**Which pressure gives Ti (hcp) the maximum zone-centre phonon frequency without LO shift we want**

This search looks for the pressure that gives Ti (hcp) a maximum zone-centre phonon frequency without LO shift of 230.3 cm⁻¹, within 4.0 cm⁻¹. All runs use PET-MAD-S 1.6 in UPET. The available settings are 0, 3, 6, 9 and 12 GPa, and no others can be run.

We start at 0 GPa and get 190.7 cm⁻¹.

The first run already used the setting at one end of the range, and the result came out too low. That leaves only the settings on one side, so the next run uses 6 GPa, which gives 229.0 cm⁻¹.

With that, the result is inside the tolerance and no further runs are needed.